This search looked for a crystal among 13 crystals that contain magnesium whose band gap came to 0.785 eV within 0.100 eV, calculating each candidate in turn with PBE+D3 in VASP. The following table gives the volume per atom of the candidates, as found in earlier calculations.

| candidate | structure | volume per atom (Å³) |
|---|---|---|
| CaMg4O5 | Immm | 10.304 |
| Mg3Sb2 | Pn-3m | 28.688 |
| Mg3Zn2O5 | I4/mmm | 9.603 |
| Mg3ZnS4 | Cmmm | 17.186 |
| Mg3ZnO4 | Cmmm | 9.486 |
| Mg3As2 | P-3m1 | 20.858 |
| Mg3P2 | Pn-3m | 21.042 |
| Mg4CdO5 | Immm | 10.257 |
| MgZn2CdO4 | Amm2 | 13.819 |
| Mg2Ge2SeC2S | Fmm2 | 17.587 |
| MgSiN2 | R3m | 10.858 |
| Mg3As2 | Pn-3m | 23.067 |
| MgHgTeSe | Pmm2 | 30.701 |

For crystals that contain magnesium, earlier results showed that the band gap was mostly smaller where the volume per atom was larger. The search made use of this.

First, Mg3ZnS4 was calculated, giving 1.250 eV. Since the value was above the target, the search moved to a larger volume per atom with Mg3As2 (P-3m1), at 20.858 Å³, which gave 0.945 eV. From the last two results, a straight line gave a volume per atom of roughly 22.784 Å³ for the target. Mg3As2 (Pn-3m), with 23.067 Å³, was nearest among those left and gave 0.736 eV. This crystal was the one sought, and no further candidates were examined.